The question here is at which biaxial strain in the (100) plane the mean nearest-neighbour distance of LiLa2RuO6 (P2_1/c) reaches 2.0754 Å, within 0.0008 Å, and we answer it with PET-OMat-S calculations in UPET 0.3.1. We're limited here, because the only settings available for a run are -1.5, -0.75, 0, +0.75 and +1.5 %.

First we try 0 %. That gives 2.0711 Å.

What we have so far is too low. Physics helps here: stretching a crystal usually moves its atoms apart. Following that, the next setting is +0.75 %, and it gives 2.0751 Å.

That result is within the tolerance, and the search ends.